I want to find which of 14 crystals that contain copper has an elastic constant C33 of 211 GPa, within 8 GPa. I calculate the elastic constant C33 for one candidate at a time with PET-OMAD-S in UPET.

The volume per atom for every candidate is known from previous runs. Here they are:

| candidate | structure | volume per atom (Å³) |
|---|---|---|
| CuAsN2 | I-42d | 11.172 |
| Cu2AgIr | P3m1 | 13.510 |
| CdCu4S5 | R3m | 18.165 |
| Cu2ZnSnSe4 | I-42m | 22.625 |
| CuSe3 | P4/mmm | 21.678 |
| BaCu2AsP | P4mm | 23.200 |
| Al2CuAg | P-6m2 | 14.748 |
| Ta2CuRu | P4mm | 15.066 |
| Al4CuRh | I422 | 14.852 |
| Cu4TeSeS2 | R3m | 19.124 |
| Cu2AuI3 | P3m1 | 28.282 |
| AlCu | P4/mmm | 12.982 |
| ZnCu6Ge | P-6m2 | 11.978 |
| LaCu5 | P6/mmm | 15.271 |

I go by a trend among crystals that contain copper: a larger volume per atom usually comes with a lower elastic constant C33. First run: Cu2AuI3, with an elastic constant C33 of 82 GPa. Below target. Next candidate: Cu4TeSeS2, volume per atom 19.124 Å³, which is smaller. It gives 112 GPa. Too low. I moved to AlCu, whose volume per atom is smaller (12.982 Å³), and got 142 GPa. The result is below the target, so I picked CuAsN2, with a smaller volume per atom of 11.172 Å³. Result: 213 GPa. Good enough: this crystal meets the target, and it took four runs.